**BP (wurtzite): strain normal to the plane controlled by biaxial strain in the (0001) plane**

At which biaxial strain in the (0001) plane does BP (wurtzite) attain a strain normal to the plane of -0.11 %, to within 0.02 %? This was determined from PBE calculations performed with SIESTA 5.4.2. Calculations are available only at the following settings: -2, -1, +1 and +2 %.

We began at +2 %, which yields -0.20 %. Because a crystal that is stretched in a plane usually gets thinner across it, a value that is too low indicates on which side the target lies. The next run was therefore made at -1 % and yielded 0.13 %. Drawing a straight line through the two most recent runs gives an estimate of about +1.2 %. The nearest setting available is +1 %, which yields -0.10 %. With the target of -0.11 % reproduced within the tolerance, the search is complete.